Target: a Sommerfeld coefficient of 21.21 mJ/(K²·mol of atoms), within 0.80 mJ/(K²·mol of atoms), among 14 crystals that contain nickel. Each candidate is calculated separately with PBEsol+DMFT in w2dynamics. Structures: relaxed with PBEsol prior to the calculations reported here. DMFT describes the paramagnet at 600 K. Earlier calculations give the following values of the maximum instantaneous d-shell moment for the candidates.

| candidate | max. instantaneous moment of a d shell (μB) |
|---|---|
| Ni2Pt12Ru (I4/m) | 1.6 |
| LaNiPO (P4/nmm) | 1.0 |
| NdAl2Ni (Cmcm) | 1.0 |
| InNi4Sn2Sb (I4/mmm) | 0.9 |
| Co5Ni4 (I4/mmm) | 1.7 |
| BaNiSe3 (P6_3/mmc) | 1.0 |
| NiCl3 (R-3c) | 1.4 |
| CaCoNiSn2 (I-4m2) | 1.5 |
| SrTaNiAs2 (I-4m2) | 1.0 |
| NiSe (NiAs type) | 1.0 |
| YNi2 (cubic Laves) | 1.0 |
| CoNi7 (Fm-3m) | 1.8 |
| Co2Ni (I4/mmm) | 1.6 |
| CrNi5 (Cmmm) | 2.6 |

In earlier results for crystals that contain nickel, maximum instantaneous d-shell moment and Sommerfeld coefficient mostly rise together, with a larger maximum instantaneous d-shell moment corresponding to a larger Sommerfeld coefficient. Candidates are chosen accordingly.

1. InNi4Sn2Sb is taken first. Result: 1.81 mJ/(K²·mol of atoms).
2. Below target, so the next choice is CoNi7, with a larger maximum instantaneous d-shell moment of 1.8 μB. It yields 22.26 mJ/(K²·mol of atoms).
3. A straight line through the previous two results gives a maximum instantaneous d-shell moment of about 1.8 μB for the target. Next is Co5Ni4 (1.7 μB), the nearest remaining, with 21.77 mJ/(K²·mol of atoms).

This crystal satisfies the tolerance for the target value 21.21 mJ/(K²·mol of atoms), which ends the search after three runs.